Task: find the pressure at which the lattice parameter c of LaGa2Ni (Cmmm) reached 4.096 Å, within 0.010 Å. Calculations were run with PET-OMAD-S in UPET. We could run the calculations at 0, 3, 6 and 12 GPa, and at no other settings.

A first calculation at 0 GPa gave 4.162 Å. The value so far was too high. Since pressure usually shortens the lattice parameters, the next run used 3 GPa, on the side this pointed to, and gave 4.099 Å. The result lay within the tolerance, so the search stopped there.